This search looks for the biaxial strain in the (0001) plane that gives TaMoS4 (P-6m2) an in-plane stress of -4.12 GPa, to within 0.60 GPa. Each run is a PBE+D3(BJ) calculation in GPAW. Runs can be made at -2, -1, +1 and +2 % only.

At +2 %, the first result is 5.08 GPa. The last result was too high. In general, more stretching needs more tensile stress. This led to -1 % as the next setting, with a result of -2.83 GPa. The last run came closer without reaching the target. The search continues to -2 %. This yields -5.85 GPa. The search ended without a suitable setting. The settings -2 % and -1 % are neighbours, and the target lies between their results. Neither result is within the tolerance. The closest is -1 %, with -2.83 GPa. Linear interpolation places the target of -4.12 GPa at about -1.4 %.